At what strain along [0001] under uniaxial stress does the mean nearest-neighbour distance of GaInSb2 (P3m1) reach 2.665 Å, within 0.001 Å? We answer this with PET-OMAD-S+D3(BJ) calculations in UPET. Runs are limited to -4.5, -3, -1.5 and 0 %, and no intermediate settings are available.

Starting at −3 %, we obtain 2.648 Å. So far the value is too low. It is known that stretching a crystal usually moves its atoms apart. The search therefore moves to 0 %, which gives 2.665 Å. The deviation from the target is now within the tolerance. In all, two runs were made.